We ask at which strain along [100] under uniaxial stress the uniaxial stress of PbCl2 (Pnma) reaches 0.298 GPa, within 0.050 GPa, and answer this with PBEsol calculations in GPAW 26.7.0. Runs are available at -1.6, -0.8, +0.8 and +1.6 % and at no other settings.

The first run, at +1.6 %, gives 0.512 GPa.

The value so far is too high. Since more stretching needs more tensile stress, the next run moved to +0.8 %, which gave 0.277 GPa. This is within the tolerance of the target value, so the search ends here after two runs.